**The in-plane stress of Cr3Si (Pm-3n) as a function of biaxial strain in the (110) plane**

I sought the biaxial strain in the (110) plane at which the in-plane stress of Cr3Si (Pm-3n) comes to 4.221 GPa with a tolerance of 1.000 GPa, running PET-OMat-S calculations in UPET at several settings. Calculations are available only at the following settings: -2, -1, +1 and +2 %.

A first calculation at +2 % yields 8.487 GPa.

The search has so far produced a value that is too high. As more stretching needs more tensile stress, the setting to try next is +1 %. Its result is 4.407 GPa.

With this result inside the tolerance, no further runs are needed. The search took two runs.